I want to find the pressure at which ScInCdO4 (R3m) has a density of 6.129 g/cm³, to within 0.020 g/cm³. The runs use LDA in the unnamed plane-wave code. Runs are possible only at the following settings: 0, 2.5, 5, 7.5 and 10 GPa.

The run at 0 GPa comes out at 6.042 g/cm³. The value so far is too low. Since pressure raises the density, the next run moves to 5 GPa, which gives 6.221 g/cm³. A linear estimate from the last two points puts the target near 2.4 GPa. I run at 2.5 GPa, the closest setting, and get 6.133 g/cm³. That meets the target: at 2.5 GPa the value is 6.133 g/cm³, close enough to 6.129 g/cm³. The search took three runs.